**Finding the biaxial strain in the (0001) plane that gives Al3GaO6 (R3) a chosen minimum optical phonon frequency**

This section looks for the biaxial strain in the (0001) plane at which the minimum optical phonon frequency of Al3GaO6 (R3) comes to 225.7 cm⁻¹ (to within 0.6 cm⁻¹). The calculations use LDA in the unnamed plane-wave code. Runs are possible at -1.5, -0.75, 0, +0.75 and +1.5 % and at no other settings.

We begin at 0 %, which gives 222.9 cm⁻¹. This is below the target. With only one result, the direction is not yet known, so a second run at +0.75 % is needed. It yields 219.8 cm⁻¹.

From the last two runs, a linear estimate places the target near −0.68 %. The run at −0.75 %, the nearest available, yields 225.9 cm⁻¹. This is within the tolerance of the target, and the search is complete.